We sought the strain along [001] under uniaxial stress at which the volume per atom of Zr2TiPb3O9 (Cm) reached 14.20 Å³ to within 0.01 Å³, using CHGNet 0.3.0+D3(BJ) calculations in the chgnet package. Only the settings 0, +0.75, +1.5 and +2.25 % were accessible to the calculations.

The search began at +1.5 %, with a result of 14.17 Å³.

So far the value had been too low. As stretching a crystal usually gives it more volume, the search continued at +2.25 %, where the result was 14.20 Å³.

This was within the tolerance, and the search ended after two runs.